At which biaxial strain in the (111) plane does BP (zinc blende) reach a mean nearest-neighbour distance of 1.9272 Å, within 0.0030 Å? We determine this by PBEsol+D3(BJ) calculations with GPAW. The runs can only be carried out at the following settings: -3.6, -2.4, -1.2 and 0 %.

The starting point is 0 %, with a result of 1.9447 Å.
Known from physics: stretching a crystal usually moves its atoms apart. With the current value too high, the search moves to −1.2 % and obtains 1.9273 Å.
Since this value is within the tolerance, we stop here, after two runs.